My aim in this section is to find the biaxial strain in the plane normal to [001] at which Rh (fcc) attains a volume per atom of 13.36 Å³, to within 0.01 Å³. The calculations were done with r2SCAN, using the unnamed plane-wave code. Calculations are available only at the following settings: -2.52, -2.33, 0, +0.69, +1.14 and +1.29 %.

The first run, at 0 %, gives 13.74 Å³. It is known that stretching a crystal usually gives it more volume. With the current value too high, this points me towards -2.52 %, where the result is 13.36 Å³. That is close enough to 13.36 Å³, and the search is complete.